Using PBEsol in GPAW, we will search for the pressure at which the density of Hf3NbO8 (Pm-3m) comes to 10.070 g/cm³, allowing a deviation of 0.008 g/cm³. For this question, the allowed settings are 0, 1.5, 3 and 4.5 GPa. A run at any other setting is not possible.

At 0 GPa, the first run comes out at 9.915 g/cm³. So far the value is too low. Since pressure raises the density, the next setting should lie on the side this points to, so we try 3 GPa. It gives 10.022 g/cm³. Next, we draw a straight line through the last two points. It meets the target near 4.3 GPa, so we run at 4.5 GPa, the closest setting, and get 10.074 g/cm³. This result is close enough to the target of 10.070 g/cm³, and the search stops here after three runs.